**Screening of films that contain tungsten with respect to surface energy**

A crystal with a surface energy of 3.352 J/m², within 0.070 J/m², was searched for among 11 films that contain tungsten. To this end, the surface energy was computed with VASP, using PBEsol, for one candidate at a time.

For each candidate, the mean nearest-neighbour distance obtained in earlier calculations is summarized in the table below.

```
candidate      crystal structure    film  mean nearest-neighbour distance (Å)
HfWC(11-20)                 P3m1   4.6 Å                               2.0862
WMo6(110)                   C2/m  12.9 Å                               2.6215
WMo3(110)                 P4/mmm   6.7 Å                               2.6518
TaW2Mo3(010)                Cmm2   4.5 Å                               2.5715
WMoN2(11-20)                P3m1   7.3 Å                               1.9777
WMoN(11-20)                  R3m   4.3 Å                               1.9823
Sr2MgWO6(100)               I4/m   5.6 Å                               1.9511
Ta2W(100)                   Fmmm   6.4 Å                               2.6264
WN(11-20)                WC type   4.3 Å                               2.0962
TiNi2W(110)               P4/mmm   3.7 Å                               2.3998
WP(110)                   I4_1md   5.7 Å                               2.3758
```

Candidates were selected with the help of earlier results for films that contain tungsten, which show that a larger mean nearest-neighbour distance mostly coincides with a higher surface energy.

For Sr2MgWO6(100), the first candidate, the surface energy was calculated as 1.164 J/m².

This result is too low, so a crystal with a larger mean nearest-neighbour distance was chosen next: WMo3(110), whose mean nearest-neighbour distance is 2.6518 Å. It gave 3.306 J/m².

Agreement within the tolerance was thereby obtained, and the search among the crystals was ended after two runs.